The aim is to find the biaxial strain in the (10-10) plane at which ZnSe (wurtzite) has a maximum zone-centre phonon frequency without LO shift of 211.0 cm⁻¹, to within 1.0 cm⁻¹. Calculations use PBE in VASP 6.6.1. We can run the calculation at -2.4, -1.2, 0, +1.2 and +2.4 %, but not at any other setting.

The first run, at 0 %, gives 202.6 cm⁻¹. Too low, but a single run does not tell us the direction. At +1.2 % the result is 194.8 cm⁻¹.

The straight line through the last two results meets the target at roughly −1.3 %. Running at the nearest setting, −1.2 %, gives 210.3 cm⁻¹. That meets the target of 211.0 cm⁻¹ within the tolerance. The search ends after three runs.